# Sc4Te2Se (R-3m): matching a target density by varying the biaxial strain in the (0001) plane

The task was to set the biaxial strain in the (0001) plane so that Sc4Te2Se (R-3m) had a density of 5.27 g/cm³, within 0.01 g/cm³. Calculations with PET-OMAD-S in UPET 0.3.1 answered it. We could run the calculations at -3, -2, -1 and 0 % and at no other settings.

At −1 %, the first run gave 5.25 g/cm³.

So far the result was too low. It is known that stretching a crystal usually lowers its density. That pointed to −2 % as the next setting. The run gave 5.31 g/cm³.

No setting met the tolerance. The target of 5.27 g/cm³ lay between the results of two neighbouring settings, −2 % and −1 %. Of the two, −1 % came closer, with 5.25 g/cm³. Joining the two results by a straight line gave about −1.3 % for the target.